## Finding the pressure that gives Se2C (rutile) the right mean nearest-neighbour distance

At what pressure does Se2C (rutile) arrive at a mean nearest-neighbour distance of 1.687 Å, give or take 0.001 Å? The search below answers this with SCAN+rVV10 calculations in VASP. Runs are available at 0, 1.5, 3, 4.5 and 6 GPa and at no other settings.

Starting at 4.5 GPa, the calculation returns 1.684 Å.

It is known that pressure usually brings the atoms closer together. Since the value found so far is too low, the search shifts accordingly to 3 GPa, where the result is 1.687 Å.

This is within the tolerance of the target value, so no further runs are needed.